## Progress on matching a set mean nearest-neighbour distance among crystals that contain palladium

Which of 15 crystals that contain palladium has a mean nearest-neighbour distance of 1.928 Å, within 0.020 Å? To answer this, we calculated the mean nearest-neighbour distance of the candidates one at a time, with PBE in Quantum ESPRESSO.

Below, each candidate appears with its mean atomic mass, which was available from the outset.

```
candidate,mean atomic mass (u)
CoPdO2 (R-3m),49.3
NiPdSiGe (P2_1),66.5
Pd3Mo2 (Cmcm),102.2
MnFeNiPd (Pmmm),69.0
Mn3PdN (Pm-3m),57.0
FeCoNiPd (Pmm2),70.0
PdSn2Pb2 (P2/c),151.6
GaNiCuPd (F-43m),74.6
CaPdBr6 (R-3),78.2
MnPd (NiAs type),80.7
Ni3Pd2PtSi3 (Pm),74.3
MnFeNiPd (Ama2),69.0
Ni2PdPt (P4/mmm),104.7
Ni3Pd2 (Immm),77.8
PdPtGe2 (Pmn2_1),111.7
```

Since earlier work on crystals that contain palladium found that a higher mean atomic mass usually accompanies a larger mean nearest-neighbour distance, the candidates were chosen with this in mind.

The search opened with Ni3Pd2, which gave 2.501 Å.

With the value above the target, we moved to CoPdO2, whose mean atomic mass of 49.3 u is lower, and found 1.940 Å.

That matches the target of 1.928 Å, and the search was complete.